At what strain along [11-20] under uniaxial stress does the mean nearest-neighbour distance of NbN (WC type) come to 2.198 Å, within a tolerance of 0.001 Å? This is settled by calculations at the PBEsol level in the unnamed plane-wave code. Calculations are, however, available only at -3, -2, -1 and 0 %, so the answer must be drawn from these settings alone.

Starting at 0 %, one obtains 2.216 Å.
It is known that stretching a crystal usually moves its atoms apart. As the result obtained so far is too high, the search moves accordingly to −2 %, where the value is 2.204 Å.
Taking the last two results to lie on a straight line gives an estimate of about −3.0 %, and the run is made at the nearest available setting, −3 %. It gives 2.198 Å.
As this is within the tolerance of the target, the search is complete, having required three runs in all.